We search among 10 crystals that contain tin for one with a band gap of 3.02 eV. A difference of 0.10 eV is allowed. Each candidate is calculated in turn with MS2 in VASP 6.6.1. We did not relax the structures again. They had been relaxed with PBEsol before. The mean atomic mass is already known for every candidate. The table lists it.

```
candidate	structure	mean atomic mass (u)
SnPbF4	R-3m	66.98
AgAu2Sn	P-6m2	155.13
Si2GeSnO8	Immm	31.29
SnSiO4	P2	35.13
LiFe6Ge3Sn	R3m	61.69
Cu2SnPbTe4	I-4	120.43
Si3SnO8	C2	27.58
Nd2HgSnO6	P4/mmm	70.38
SnO2	P3_121	50.24
ZrSnPb2O6	P4/mmm	72.03
```

For crystals that contain tin, earlier results link mean atomic mass and band gap. Where the mean atomic mass is higher, the band gap is mostly smaller. This helps us pick candidates.

The first candidate is Cu2SnPbTe4. Its band gap comes out as 0.00 eV. This is too low. So we pick a crystal with a lower mean atomic mass: SnO2, with 50.24 u. It gives 1.96 eV. Too low. We need a lower mean atomic mass, so we take Si3SnO8 (27.58 u). It gives 3.92 eV. Linear estimate puts the mean atomic mass at about 37.99 u, so SnSiO4 (35.13 u) is next. It gives 3.08 eV. This is the crystal we want. It took four runs to find it.